### Finding the pressure that sets the band gap of CsRbPb2I6 (P4/mmm)

Which pressure brings the band gap of CsRbPb2I6 (P4/mmm) to 1.07 eV within 0.04 eV? Runs with HSE06 in VASP answer this. The relaxed structures come from PBEsol. We can only run the calculations at 0, 1.5, 3, 4.5 and 6 GPa.

Starting at 1.5 GPa yields 1.59 eV. Above target. With only one run the direction is unclear, so we test 4.5 GPa, which gives 1.18 eV. A linear estimate from the last two runs points to about 5.3 GPa. We run the nearest setting, 6 GPa, and get 1.08 eV. That is close enough to 1.07 eV. The search stops after three runs.